This page records a search among 12 crystals that contain iodine for a volume per atom of 23.95 Å³ (tolerance 1.00 Å³). Calculations were done one by one with PBEsol in VASP. For each candidate the mean atomic mass is already known and given here.

| candidate | mean atomic mass (u) |
|---|---|
| CsRbSnI3Br3 (C2) | 106.39 |
| TlBiI4 (Cmmm) | 153.49 |
| LuTi2S4I (P4/mmm) | 65.73 |
| FeAsI (Pmn2_1) | 85.89 |
| BaSrIN (R3m) | 91.46 |
| SrCaAsI (Pmm2) | 82.38 |
| K2IClO6 (Pm) | 33.65 |
| Au2IBr (R3m) | 150.19 |
| SrPbI2F2 (R-3m) | 97.77 |
| HgTe2I (Pmma) | 145.67 |
| Cs2KAsI6 (Fm-3m) | 114.12 |
| CsRbPb2I6 (Pmn2_1) | 139.42 |

In earlier results for crystals that contain iodine, the volume per atom is mostly larger when the mean atomic mass is higher. This trend guides the choice.

First candidate: HgTe2I, with 32.49 Å³. To bring the value down I chose Cs2KAsI6, with a lower mean atomic mass (114.12 u). It gives 45.46 Å³. Cs2KAsI6 did not follow the rule of thumb and moved away from the target, so mean atomic mass alone does not decide it. The search goes on. Since the result is above the target, I picked K2IClO6, with a lower mean atomic mass of 33.65 u. Its result is 18.23 Å³. Below the target, so I went to a higher mean atomic mass. LuTi2S4I (65.73 u) gives 24.15 Å³. This is the crystal I was looking for, so the search ends here.